In6WO12 (R-3): minimum direct gap against strain along [0001] under uniaxial stress

At what strain along [0001] under uniaxial stress does the minimum direct gap of In6WO12 (R-3) equal 2.04 eV to within 0.01 eV? This is determined by PBEsol calculations in VASP. The set of permitted settings is restricted to 0, +1.2, +2.4 and +3.6 %.

A first calculation at +3.6 % returns 1.96 eV. With +2.4 %, the next run gives 2.00 eV. This setting was chosen because the first run, made at the outermost available setting, gave a value below the target, which leaves settings on one side only. A straight line through the two most recent runs puts the target at roughly +1.2 %. The next run uses +1.2 %, the closest possible setting, and yields 2.04 eV. The deviation from 2.04 eV is within the tolerance. The search is complete after three runs.